We determine the strain along [010] under uniaxial stress at which the band gap of ZnCd4SeS4 (Cm) reaches 0.84 eV to within 0.01 eV, using PBEsol calculations in VASP 6.6.1. No settings other than -2.4, -1.2, 0, +1.2 and +2.4 % were included in the calculations.

The search begins at 0 %, where the value is 0.94 eV.

The value is too high. Since one run alone does not show which way to proceed, a further run is made at +2.4 %, which yields 1.01 eV.

The last two runs, joined by a straight line, indicate a setting of about -3.4 %. The nearest available choice is -2.4 %, returning 0.84 eV.

The result agrees with 0.84 eV to within the tolerance, so the search ends here, after three runs in total.